# The biaxial strain in its plane at which Sb2Te3 (single layer) reaches a target band gap

Which biaxial strain in its plane yields a band gap of 0.705 eV (within 0.004 eV) for Sb2Te3 (single layer)? We answer with LDA calculations in GPAW 26.7.0. Runs are possible at -1, -0.5, 0, +0.5 and +1 %, and at no other setting.

We start at +1 % and obtain 0.576 eV. We start at the end of the available settings, and the value comes out too low. The remaining settings all lie on one side, so we take +0.5 % next and find 0.627 eV. The last step went the right way but not far enough, so we go on to 0 %. It gives 0.680 eV. We continue in the same direction to -0.5 % and get 0.697 eV. That moves toward the target but falls short, so the next run is at -1 %, which yields 0.719 eV. Between the neighbouring settings -1 % and -0.5 % the result passes the target 0.705 eV, but neither run lands within the tolerance. Of the two, -0.5 % gives the closer value, 0.697 eV. Interpolating linearly, we place the target at roughly -0.68 %.